Using MACE 0.3.16 with MACE-MPA-0, we vary the biaxial strain in the (001) plane for Al2GaN3 (Cm) until its mean nearest-neighbour distance comes to 1.9105 Å, within 0.0007 Å. Calculations can be done at -1, -0.5, 0, +0.5 and +1 % only, which sets the resolution of the answer.

The search begins at 0 %, which gives 1.9143 Å. The current result is too high, and stretching a crystal usually moves its atoms apart. The search accordingly continues with -0.5 % and obtains 1.9100 Å. The result is close enough to 1.9105 Å, and no further runs are needed.